For Zn3As2 (Ia-3), we are looking for the biaxial strain in the (001) plane that gives a density of 5.47 g/cm³ within 0.01 g/cm³. Each run is a PBE calculation in VASP. For now, the set of settings we can run is limited to -2, -1, 0, +1 and +2 %.

At 0 %, the starting point, the result is 5.42 g/cm³.

Our current value is too low, and stretching a crystal usually lowers its density. That tells us which side to search, so the next setting was -1 %, giving 5.47 g/cm³.

That result falls inside the tolerance, which completes the search.